# Refractive index at 589 nm of Ga2TeSeS (Cc) as a function of share of Ga replaced by Al

Task: find the share of Ga replaced by Al at which the refractive index at 589 nm of Ga2TeSeS (Cc) reaches 2.576, within 0.020. Calculations with r2SCAN in VASP. Runs are available only at 0, 25, 50, 75 and 100 %.

First run at 50 % gives 2.730. Value too high. Probe at 0 % to find the direction: 2.887.

Estimate by straight line: 99 %. Next run at 100 %: 2.565. This is within the tolerance around the target of 2.576, so the search ends here after three runs.